### Which of the films that contain aluminium reaches the wanted work function

Which of 9 films that contain aluminium has a work function of 4.15 eV, within 0.02 eV? The work function is calculated with PBEsol in GPAW, one candidate at a time.

For each candidate, the mean nearest-neighbour distance is already known from previous calculations. The table lists these values.

| candidate | crystal structure | film | mean nearest-neighbour distance (Å) |
|---|---|---|---|
| Al2GaInTe3Se(010) | Immm | 11.7 Å | 2.797 |
| TaNbAl6(010) | C2/m | 5.7 Å | 2.696 |
| AlFe(110) | CsCl type | 4.0 Å | 2.536 |
| AlPb(100) | C2/m | 10.6 Å | 2.978 |
| Al3Ni2Pt(010) | Cmmm | 6.2 Å | 2.501 |
| TaNb2Al9(001) | Immm | 11.5 Å | 2.692 |
| AlGaCu(110) | half-Heusler | 12.2 Å | 2.483 |
| Al4Co3Ru(110) | P4/mmm | 6.1 Å | 2.443 |
| AlGa(10-10) | – | 8 Å, Al at the surface | 2.761 |

Previous results for films that contain aluminium suggest a link: a larger mean nearest-neighbour distance mostly comes with a smaller work function. The choice of candidates follows this.

First comes AlPb(100), with a work function of 3.96 eV. The value lies below the target, so the next candidate needs a smaller mean nearest-neighbour distance. AlGa(10-10), with 2.761 Å, gives 4.15 eV. That matches the target of 4.15 eV, so this is the crystal sought. The search stops here.